**Strain along [0001] under uniaxial stress needed for a given band gap in Cd3Se2S (P3m1)**

Runs with PBEsol in GPAW are used to find the strain along [0001] under uniaxial stress at which Cd3Se2S (P3m1) reaches a band gap of 0.51 eV. A deviation of up to 0.01 eV is accepted. Calculations can be done for 0, +1.2, +2.4 and +3.6 % and for no other setting.

The first run, at +1.2 %, gives 0.54 eV. This lies above the target. A second run at +3.6 % should show which way to go. It yields 0.43 eV. A linear estimate from the last two runs points to about +1.9 %. We run at +2.4 %, the closest setting available. The result is 0.49 eV. No setting meets the target. The results for the neighbours +1.2 % and +2.4 % bracket 0.51 eV, but both miss the tolerance. The nearest is +2.4 %, at 0.49 eV. Linear interpolation puts the target near +1.9 %.

The table below lists all runs in the order they were made.

| strain (%) | band gap (eV) |
|---|---|
| 1.2 | 0.54 |
| 3.6 | 0.43 |
| 2.4 | 0.49 |